## Screening crystals of the WC type for a target density of states near the Fermi level

The question addressed here is which of 12 crystals of the WC type has a density of states near the Fermi level of 0.40 states/eV per atom, within 0.03 states/eV per atom. The density of states near the Fermi level is calculated with RPBE in SIESTA, one candidate at a time. The volume per atom of each candidate is known from earlier calculations and is listed below.

| candidate | volume per atom (Å³) |
|---|---|
| WC | 10.65 |
| WP | 14.88 |
| HfN | 12.34 |
| TaN | 11.08 |
| CoAg | 15.33 |
| SiC | 9.35 |
| TaP | 16.14 |
| MoC | 10.51 |
| AlCu | 14.00 |
| NbN | 11.12 |
| InAg | 22.42 |
| AgRu | 16.38 |

Within crystals of the WC type, earlier results show a higher density of states near the Fermi level mostly accompanying a larger volume per atom, which guides the selection. The first crystal calculated is TaN, with the result 0.03 states/eV per atom. Since the value is too low, a candidate with a larger volume per atom follows, namely WP with 14.88 Å³. The calculation gives 0.41 states/eV per atom. This crystal is therefore the one sought, and the search ends.